Biaxial strain in the (001) plane as a control on the mean nearest-neighbour distance of BeNi (CsCl type)

We sought the biaxial strain in the (001) plane at which the mean nearest-neighbour distance of BeNi (CsCl type) reached 2.2294 Å to within 0.0004 Å, using PBEsol calculations in SIESTA 5.4.2. Only the settings -1.6, -0.8, 0, +0.8 and +1.6 % were accessible to the calculations.

Starting at 0 %, we obtained 2.2334 Å. Because stretching a crystal usually moves its atoms apart, and the value so far was too high, we moved to -0.8 %. It gave 2.2308 Å. A linear estimate from the last two runs put the target near -1.23 %, so we ran at -1.6 %, the closest setting available. It gave 2.2297 Å. That result lay close enough to the target of 2.2294 Å, so no further runs were made.